## Matching a required minimum direct gap within a set of crystals of four elements

Calculations with r2SCAN in GPAW were run on one candidate at a time to find which of 14 crystals of four elements had a minimum direct gap of 2.96 eV, within 0.10 eV. Each candidate is listed below with its mean atomic mass, which was known before the search.

\begin{tabular}{lr}
\hline
candidate & mean atomic mass (u) \\
\hline
CuBiSeO (P4/nmm) & 91.9 \\
Mg6TeSO12 (R-3) & 24.9 \\
Zn4Si3GeN8 (P-4) & 33.2 \\
BaCaTi2O6 (Pmm2) & 36.9 \\
Zn2CdHg3Se6 (P3m1) & 109.9 \\
Al3InAsP3 (Cm) & 45.5 \\
Li2ScSbS4 (C2/m) & 38.6 \\
ZrHfTi2O8 (Cm) & 41.1 \\
KScTi2O6 (Amm2) & 27.6 \\
SrGaSiH (P3m1) & 46.6 \\
Cs4ZnAsP (R3m) & 100.4 \\
ZrHfSiO6 (P3m1) & 43.8 \\
Cd4SiSnO8 (P2/m) & 51.7 \\
Mg2Zn5CdO8 (Cm) & 38.5 \\
\hline
\end{tabular}

The choice was guided by earlier results for crystals of four elements: in most of them, a higher mean atomic mass came with a smaller minimum direct gap.

1. Starting with Zn2CdHg3Se6, the result was 0.16 eV.
2. Since the last result fell short of the target, ZrHfSiO6 was tried next, as its mean atomic mass of 43.8 u was lower. It gave 2.89 eV.

This crystal was accepted as the one sought, which ended the search.